The aim is a mean nearest-neighbour distance of 2.1675 Å for Nb5CN4 (R-3m), within 0.0009 Å, by changing the pressure. Each setting was calculated with PBEsol, using Quantum ESPRESSO. One thing to be aware of is that the setting cannot be varied freely. Runs are possible at 0, 3, 6 and 9 GPa and at no other values.

Starting at 0 GPa, the value is 2.1841 Å. The current result is too high, and pressure usually brings the atoms closer together. Putting those two together, the next setting to try was 6 GPa. It gave 2.1725 Å. A linear estimate from the last two runs suggests 8.6 GPa. I ran the nearest available setting, 9 GPa, and got 2.1670 Å. That is close enough to 2.1675 Å, so no further runs were needed.